## Tuning the density of AlCu2Ag2 (R3m) by strain along [0001] under uniaxial stress

For AlCu2Ag2 (R3m), the question is which strain along [0001] under uniaxial stress gives a density of 8.045 g/cm³, with a tolerance of 0.006 g/cm³. The runs use PBE in VASP. Calculations are available only at 0, +1.2, +2.4 and +3.6 %.

The first run, at +2.4 %, gives 8.008 g/cm³. The value found up to this point is too low. Stretching a crystal usually lowers its density, so the search moves to +1.2 %, where the result is 8.046 g/cm³. The result is within the tolerance, and with that the search is complete after two runs.